Which of 12 crystals of space group P3m1 has a lattice parameter a of 4.4890 Å, within 0.0400 Å? We calculate the lattice parameter a with PBE+D3(BJ) in CP2K 2026.2, one candidate at a time.

The following table lists the candidates together with their known mean atomic mass.

```
candidate   mean atomic mass (u)
GaAlAs2                     61.6
SnGeSiC                     57.9
AlIn2As3                    80.2
GeSn3                      107.2
Cu6TeSe3S2                  67.5
ZnGeN2                      41.5
Al2GaAs3                    58.1
CdCuS2                      60.0
InCuO2                      52.6
AlGaInSb3                   96.1
HgCdSe2                    117.7
Al2GaSb2As                  73.7
```

For crystals of space group P3m1, earlier results suggest that the lattice parameter a is mostly larger where the mean atomic mass is higher. We use this as a guide.

Starting with SnGeSiC, we obtain 3.7248 Å.

This is too low, so we move to a crystal with a higher mean atomic mass: GeSn3, with 107.2 u. It gives 4.4946 Å.

This crystal therefore meets the target of 4.4890 Å, and the search is complete.